## Finding a match for a specified mean nearest-neighbour distance among crystals of space group Pmm2 that contain arsenic

The goal was to identify which of 10 crystals of space group Pmm2 that contain arsenic has a mean nearest-neighbour distance of 2.61 Å to within 0.01 Å. For this purpose, the mean nearest-neighbour distance was calculated with r2SCAN in VASP 6.6.1, one candidate after another. As a guide to the search, the table below lists the mean atomic mass of each candidate, which is already known.

| candidate | mean atomic mass (u) |
|---|---|
| TaWAs2 | 129 |
| Al4Sb3As | 69 |
| TaNb3As2P2 | 84 |
| AlGa3SbAs3 | 73 |
| Al4SbAsP2 | 46 |
| HfNb2MoAs4 | 95 |
| In4AsP3 | 78 |
| GaInAsP | 73 |
| Al2Ga2SbAs3 | 67 |
| Nb2AsP | 73 |

The choice of candidates was guided by earlier results for crystals of space group Pmm2 that contain arsenic, in which a higher mean atomic mass mostly goes together with a larger mean nearest-neighbour distance.

We began with Al4SbAsP2, for which the calculation yields 2.44 Å.

As the value lies below the target, the search continued with HfNb2MoAs4, which has a higher mean atomic mass of 95 u and gives 2.62 Å.

Its value matches the target of 2.61 Å within the tolerance, so this is the crystal that was sought.